Screening single layers by in-plane Young's modulus

This search looks for an in-plane Young's modulus of 65 N/m, within 2 N/m, among 8 single layers. Each candidate is calculated in turn with PW91 in SIESTA 5.4.2.

Earlier calculations give the mean nearest-neighbour distance of each candidate, as listed below.

| candidate | mean nearest-neighbour distance (Å) |
|---|---|
| GeO | 1.9560 |
| PbCl2 | 2.9558 |
| BiTeI | 3.1623 |
| SnO | 2.1763 |
| GeSe | 2.5846 |
| PbI2 | 3.2864 |
| CdO | 2.2985 |
| PbBr2 | 3.0914 |

The choice of candidates follows a trend in earlier results for single layers. There, a larger mean nearest-neighbour distance mostly comes with a lower in-plane Young's modulus.

The search begins with PbCl2. Its in-plane Young's modulus is 16 N/m. The result undershoots. A smaller mean nearest-neighbour distance should help, so we take SnO (2.1763 Å). It returns 64 N/m. It matches 65 N/m within the tolerance. The search ends after two runs.